Searching crystals that contain arsenic for a target minimum direct gap

Can one of 13 crystals that contain arsenic reach a minimum direct gap of 0.979 eV? A match within 0.050 eV counts. We test candidates one after another with PW91, run in SIESTA. The crystal structures were relaxed beforehand with a different method, PBEsol.

The table below gives the mean atomic mass of each candidate, which is known in advance.

| candidate | mean atomic mass (u) |
|---|---|
| AlGa4AsP4 (Imm2) | 50 |
| Ga5SbAs2P2 (I-4m2) | 68 |
| K4ZnAsP (R3m) | 47 |
| Mg3AsN (Pnma) | 32 |
| Sr3AsN (Pnma) | 70 |
| KAsO2 (R-3m) | 37 |
| AlGa3AsP3 (R3m) | 50 |
| Ga3SbAs2 (C2) | 80 |
| AlGa2AsP2 (P3m1) | 51 |
| FeAsS (P2_1/c) | 54 |
| Al5SbAs2P2 (I-4m2) | 47 |
| Al5GaAs6 (P3m1) | 55 |
| B5SbAs2P2 (I-4m2) | 39 |

The choice follows a trend seen in earlier results for crystals that contain arsenic. In these crystals, the minimum direct gap mostly falls as the mean atomic mass rises. A higher mean atomic mass usually means a smaller minimum direct gap.

First up is Ga3SbAs2, with a minimum direct gap of 0.253 eV.

That falls short. Next is FeAsS, whose mean atomic mass is lower at 54 u. The calculation yields 0.952 eV.

That matches the target of 0.979 eV. The search ends here, after two runs.